The task is to identify which of 8 crystals that contain tellurium has a density within 0.06 g/cm³ of 9.06 g/cm³, calculating the density with r2SCAN in GPAW 26.7.0 for one candidate at a time. The mean atomic mass of each candidate is already known and listed below.

| candidate | mean atomic mass (u) |
|---|---|
| CdHgTeSe (P3m1) | 129.9 |
| PtPb3TeSe3 (P4/mmm) | 147.6 |
| Mg2AlCuTe4 (I-42m) | 81.2 |
| Mg3CdTe2Se2 (Pmmm) | 74.8 |
| ZnCdTe2 (R3m) | 108.2 |
| Hf2Sn2TeS7 (Cm) | 78.9 |
| CdPbTe2 (P3m1) | 143.7 |
| ZnSnTe2 (R-3m) | 109.8 |

Within crystals that contain tellurium, earlier results link a higher mean atomic mass to a higher density in most cases. Candidates are chosen with this in mind.

For Hf2Sn2TeS7, the first candidate, the density comes out at 5.29 g/cm³. Too low. Next is PtPb3TeSe3, whose mean atomic mass is higher at 147.6 u. Result: 9.03 g/cm³. Result: PtPb3TeSe3, with 9.03 g/cm³, meets the target of 9.06 g/cm³.